## Tuning the effective hole mass of Mo4SeS7 (P3m1) by pressure

The aim was to find the pressure at which Mo4SeS7 (P3m1) has an effective hole mass of 0.90 mₑ, to within 0.01 mₑ, using optB88-vdW calculations in CP2K 2026.2. Before the calculations, the structures were relaxed with a different method, PBE+D3(BJ). The available runs are restricted to 0, 1, 2, 3 and 4 GPa, and intermediate settings were not computed.

The search began at 2 GPa, where the value is 0.84 mₑ. That falls short of the target. To learn which way to move, we ran a second calculation at 4 GPa, with a result of 0.75 mₑ. The last two runs, joined by a straight line, suggest roughly 0.7 GPa, and the nearest setting we could use, 1 GPa, yields 0.89 mₑ. The result falls within the tolerance, so no further runs are needed. In total the search took three runs.